PBEsol calculations with GPAW locate the strain along [001] under uniaxial stress giving Ga2Au (antifluorite) a basal-plane Drude plasma energy of 7.757 eV (tolerance 0.010 eV). Calculations are available only at -2.4, -1.2, +1.2 and +2.4 %.

Starting at +1.2 % gives 7.586 eV. A second point is needed, as the value is too low and its trend unknown. At -1.2 %, it is 7.706 eV. The last two results, joined by a straight line, meet the target near -2.2 %. At -2.4 %, the closest available setting, the value is 7.759 eV. This is within tolerance of the target, and no further runs are needed.